Which of 11 crystals that contain carbon has a bulk modulus of 230.7 GPa, within 7.0 GPa? The bulk modulus was calculated for one candidate at a time with PET-OMat-S in UPET.

Earlier calculations provide the formation energy for every candidate, as given in the following table.

| candidate | structure | formation energy (eV/atom) |
|---|---|---|
| VMoC2 | P3m1 | -0.189 |
| ZrSi3Ge2C2 | Pm | -0.027 |
| Zr2NbCN2 | P-3m1 | -1.254 |
| Ti3MoCN | Imm2 | -0.827 |
| HfTi2C2N | I4mm | -1.194 |
| Mg2Co3Ni3C2 | P4mm | -0.130 |
| LiCo3C | Pm-3m | 0.036 |
| Hf3C2N | Immm | -1.345 |
| Nb3CN2 | Immm | -0.832 |
| Zr2Hf3C5 | C2/m | -0.968 |
| LiZr4AlC2 | P-6m2 | -0.533 |

Earlier results for crystals that contain carbon show that those with a higher formation energy mostly have a lower bulk modulus. This tendency guides the choice of the next candidate.

1. For HfTi2C2N, the first candidate, the calculated bulk modulus is 243.3 GPa.
2. To lower the result, a candidate with a higher formation energy is needed. Zr2Hf3C5, at -0.968 eV/atom, gives 230.1 GPa.

Zr2Hf3C5 meets the target with 230.1 GPa.